**Finding the biaxial strain in the (001) plane that gives CsAu (CsCl type) a set minimum direct gap**

PySCF calculations with PBEsol+D3 guide the search. The target is a minimum direct gap of 1.112 eV for CsAu (CsCl type), within 0.004 eV. We vary the biaxial strain in the (001) plane. PBEsol provides the relaxed structures. The calculations here start from them. Our data set gives results at -1, -0.5, 0, +0.5 and +1 % only.

The first run, at 0 %, gives 1.148 eV. The result lies too high. A single run cannot show the trend. We test −1 % and get 1.078 eV. We draw a straight line through the last two results. It hits the target near −0.51 %. We run at −0.5 %, the closest setting, and get 1.114 eV. This meets the target of 1.112 eV. The search ends.